At which share of W replaced by Mo does the lattice parameter b of NbW3Se8 (Pmm2) attain 12.996 Å, within a tolerance of 0.004 Å? This question is addressed by rVV10 calculations in the unnamed code. Calculations could be carried out only at 0, 33.3, 66.7 and 100 %.

We begin at 33.3 %, which gives 13.034 Å. The result exceeds the target. As the direction of the dependence is not yet known, a further run at 0 % is performed, yielding 13.068 Å. From a linear estimate through the last two points, the target is expected near 71 %. We therefore run at 66.7 %, the closest available setting, and obtain 13.016 Å. A linear estimate from the last two runs gives about 92 %. The nearest setting that can be used is 100 %, yielding 12.997 Å. The value thus meets the target of 12.996 Å within the stated tolerance, and the search ends here after four runs.